Using rSCAN in GPAW, we went through 14 crystals that contain sulfur one candidate at a time, looking for one with a minimum direct gap of 1.1 eV, within 0.1 eV. Structural relaxation was carried out separately, with PBEsol, ahead of these calculations. The mean atomic mass is already known for every candidate and is listed below.

| candidate | structure | mean atomic mass (u) |
|---|---|---|
| BeS | wurtzite | 20.5 |
| Zn4TeSe2S | Pm | 72.4 |
| Zn3SeS2 | P3m1 | 56.5 |
| ZnS | P6_3mc | 48.7 |
| Y3CuTeSeS3 | P-6 | 70.3 |
| RuS2 | Pnnm | 55.1 |
| Li2Ga2Se3S | Cm | 52.8 |
| LiY3TeSeS3 | P-6 | 64.0 |
| Cd6SeS5 | P3m1 | 76.1 |
| Al4TeSeS2 | Pm | 47.3 |
| Hg2PbSeS2 | I-4m2 | 125.2 |
| GaInTeS | Pmn2_1 | 86.1 |
| ZnS | wurtzite | 48.7 |
| Au4SO | P-43m | 139.3 |

We are guided by earlier results for crystals that contain sulfur, in which a higher mean atomic mass mostly came with a smaller minimum direct gap. For ZnS (wurtzite), the first candidate, we obtain 2.8 eV. The result exceeds the target, which points to a higher mean atomic mass. We therefore take Cd6SeS5 (76.1 u) and obtain 1.2 eV. This is close enough to 1.1 eV to satisfy the tolerance, and we take this crystal as the result.